We want a volume per atom of 16.96 Å³ for SiO2 (Fd-3m), within 0.03 Å³. The setting to change is the pressure. All runs are PET-OMat-S calculations in UPET. The available settings are 0, 1.5, 3 and 4.5 GPa. Runs at any other setting are not possible.

We start at 0 GPa. The result is 17.29 Å³. From physics we know that pressure lowers the volume per atom. The current value is too high, so we move to 3 GPa. The result is 16.95 Å³. The value matches 16.96 Å³ within the tolerance, and no further run is needed. If we interpolate between the runs, we get 16.96 Å³ exactly at about 2.91 GPa.